### Selecting among crystals that contain silver by minimum direct gap

This section identifies which of 12 crystals that contain silver reaches a minimum direct gap of 0.72 eV to within 0.06 eV. Each candidate is calculated in turn with PBEsol in the unnamed plane-wave code. For each candidate, the mean atomic mass is available in advance, as listed below.

```
candidate,structure,mean atomic mass (u)
LuAgSe2,R-3m,110
CoAgO2,P6_3/mmc,50
CrAgO2,R-3m,48
AgI,rock salt,117
AgNbO3,cubic perovskite,50
BaAg2GeS4,I-42m,69
TaAgO3,R-3c,67
CrAgSe2,R3m,79
Cs2AgBiBr6,Fm-3m,106
AgCl,CsCl type,72
Ag2S,Cmcm,83
RhAgO2,R-3m,61
```

For crystals that contain silver, earlier results indicate that the minimum direct gap is mostly larger where the mean atomic mass is higher. This trend guides the search. The first candidate is CoAgO2, with a calculated minimum direct gap of 0.43 eV. To raise the result, we select RhAgO2, with a higher mean atomic mass of 61 u. Its value is 0.72 eV. The search is thus complete after two runs, with this crystal as the result.